A crystal is sought among 11 crystals of space group R-3m that contain nitrogen whose density of states near the Fermi level lies within 0.020 states/eV per atom of 0.719 states/eV per atom. The candidates are calculated in turn with PBEsol, run in VASP 6.6.1. Earlier calculations have already determined the mean nearest-neighbour distance of each candidate. These values are listed here.

| candidate | mean nearest-neighbour distance (Å) |
|---|---|
| TaNbCN | 2.1838 |
| Zr4HfN5 | 2.2606 |
| YHfN2 | 2.2888 |
| V2N | 1.9761 |
| LaHfN2 | 2.3328 |
| ScHfN2 | 2.2320 |
| TaVCN | 2.1023 |
| Hf2AlN | 2.3996 |
| V3Mo2N5 | 2.0571 |
| Zr2Hf3N5 | 2.2406 |
| Hf2NO | 2.2242 |

For crystals of space group R-3m that contain nitrogen, earlier results suggest that a larger mean nearest-neighbour distance usually comes with a lower density of states near the Fermi level, so the choice follows that trend. The search begins with TaNbCN, and the result is 0.287 states/eV per atom. This is too low, so a crystal with a smaller mean nearest-neighbour distance is taken next: V3Mo2N5, with 2.0571 Å. It gives 0.723 states/eV per atom. The search ends here after two runs: this crystal meets the target.